# Finding the strain along [0001] under uniaxial stress at which Si5Ge6Pb (P3m1) has the desired uniaxial stress

Calculations with SevenNet-l3i5, run in SevenNet 0.13.0, are used to find the strain along [0001] under uniaxial stress that gives Si5Ge6Pb (P3m1) a uniaxial stress of -0.796 GPa within 0.100 GPa. The runs are restricted to the settings -2, -1, +1 and +2 %. Intermediate values cannot be computed.

The initial run at +2 % gives a value of 1.414 GPa.

It is known that more stretching needs more tensile stress. With the current value too high, this points to -1 % as the next setting, which gives -0.770 GPa. The target is -0.796 GPa, and this result falls within the tolerance. The search ends after two runs.